RbFeTe2 (C2/c): setting the in-plane stress with the biaxial strain in the (100) plane

At what biaxial strain in the (100) plane does the in-plane stress of RbFeTe2 (C2/c) come to 0.323 GPa, within 0.030 GPa? Calculations with PBE in VASP answer this. The available settings are limited to -1.5, -0.75, +0.75 and +1.5 %.

The first calculation is done at -1.5 %. It comes out at -0.350 GPa. Our current value is too low, and more stretching needs more tensile stress. The search therefore moves to +0.75 %, which gives 0.166 GPa.

From a straight line through the previous two runs, the estimate is about +1.43 %. The next run is at +1.5 %, as near to it as we can get, giving 0.323 GPa. The result falls within the tolerance, so the search is finished after three runs.